## Target minimum direct gap of SiGe (zinc blende): scan over thickness of a hydrogen-capped film with (110) faces

The aim was to find the thickness of a hydrogen-capped film with (110) faces at which the minimum direct gap of SiGe (zinc blende) reached 1.386 eV, within 0.030 eV. This was answered with SCAN calculations in VASP. These calculations used structures relaxed previously with PBE. Only the settings 6, 7.9, 9.9 and 11.9 Å were available for the runs.

A first run at 7.9 Å gave 1.535 eV.

The value was too high. With only one run, the direction was unknown, so a second run followed at 9.9 Å, giving 1.376 eV. The result fell within the tolerance, and no further runs were needed.